**Identification of a crystal with a given bulk modulus among crystals of space group Immm**

For 11 crystals of space group Immm, the bulk modulus is not yet known. The crystal that reaches 240 GPa, within 6 GPa, is located by calculating the candidates successively with HSE06 in the unnamed plane-wave code. Listed below is the volume per atom of each candidate, as found in earlier calculations.

```
candidate  volume per atom (Å³)
HfTi2C3                  10.861
Nb2CoSi2                 13.846
Mg3Te2Se                 24.176
Y2TaAs3O                 21.144
VPt2                     14.228
Nb2CuSi2                 14.457
Nb2NiSi2                 14.011
VNi2                     11.005
Hf3TiO8                  12.000
La2TaN3O                 14.723
Y2TaP3O                  19.676
```

Among crystals of space group Immm, a larger volume per atom has generally gone together with a lower bulk modulus in earlier results, and the search makes use of this. The search begins with Nb2CoSi2. Its bulk modulus is calculated to be 230 GPa. The value lies below the target. The search therefore turns to Hf3TiO8, whose volume per atom of 12.000 Å³ is smaller, and obtains 228 GPa. The result for Hf3TiO8 moved away from the target, contrary to the rule of thumb. The volume per atom is therefore not the only factor, and the search continues. A smaller volume per atom is called for, as the last value was too low. For VNi2, with a volume per atom of 11.005 Å³, the calculation gives 236 GPa. Its value lies within the tolerance, and this crystal is accordingly the one that was sought. The search required three runs.